Question: which of 12 films with (001) faces reaches an electron affinity of 1.682 eV, to within 0.200 eV? Candidates are run one after another with PBEsol in the unnamed code.

Earlier calculations have already provided the band gap for all candidates. They are:

| candidate | crystal structure | film | band gap (eV) |
|---|---|---|---|
| NaMgAs(001) | P4/nmm | 14.2 Å | 1.048 |
| GeO2(001) | P4_12_12 | 18.0 Å | 2.086 |
| Bi2SO2(001) | Pnnm | 7.6 Å | 1.634 |
| NaSb(001) | P2_1/c | 16.4 Å | 0.697 |
| TiO2(001) | I4_1/amd | 7.2 Å | 1.568 |
| Zn2Sn2SO5(001) | – | 12 Å, S at the surface | 0.263 |
| MgO(001) | rock salt | 12.6 Å | 3.709 |
| NbNiO4(001) | P2/c | 7.5 Å | 0.349 |
| Sr10N5Cl2F3(001) | – | 13 Å, Cl at the surface | 1.207 |
| LiBr(001) | rock salt | 13.5 Å | 4.916 |
| HfO2(001) | rutile | 4.8 Å | 2.546 |
| Li2SO4(001) | P2_1/c | 7.9 Å | 5.825 |

Earlier results for films with (001) faces show that those with a larger band gap mostly have a smaller electron affinity. This helps decide which candidate to try next.

The first candidate is HfO2(001), with an electron affinity of 2.188 eV. That is too high, so next comes a crystal with a larger band gap: MgO(001), at 3.709 eV. It gives 1.553 eV. That fits, so the search stops with this crystal.